The search covers 9 crystals of four elements. The goal is a band gap of 1.38 eV within 0.10 eV, calculated for each candidate in turn with SCAN in VASP 6.6.1. A separate PBEsol relaxation fixed the crystal structures before this step.

The table below lists the mean atomic mass of every candidate, which is already known.

\begin{tabular}{lr}
\hline
candidate & mean atomic mass (u) \\
\hline
LaIn2PO6 (P-3m1) & 49.6 \\
BaCaTi2O6 (Amm2) & 36.9 \\
Mg2HfTiO6 (P4/mmm) & 37.1 \\
CaZrAl2O6 (R32) & 28.1 \\
Cd4TeSeS2 (P-4m2) & 90.0 \\
ZrTaNb2N4 (R-3m) & 64.3 \\
Zn2Cd3Se2S3 (R3m) & 72.2 \\
Sn4TeSe4S3 (P3m1) & 84.5 \\
Ti2Ni3PdSi2 (Pmm2) & 54.3 \\
\hline
\end{tabular}

Earlier results for crystals of four elements show that a higher mean atomic mass mostly goes with a smaller band gap. We use this to choose the next candidate.

The search begins with Ti2Ni3PdSi2. The calculation yields a band gap of 0.00 eV. The value is too low. Next is CaZrAl2O6, whose mean atomic mass of 28.1 u is lower, and the result is 4.25 eV. A linear estimate from the last two results points to a mean atomic mass near 45.8 u. The closest remaining candidate is LaIn2PO6 (49.6 u), which yields 0.84 eV. Too low, so you choose Mg2HfTiO6, whose mean atomic mass is lower at 37.1 u. The calculation gives 1.31 eV. The value is close enough to 1.38 eV, so this crystal is the answer.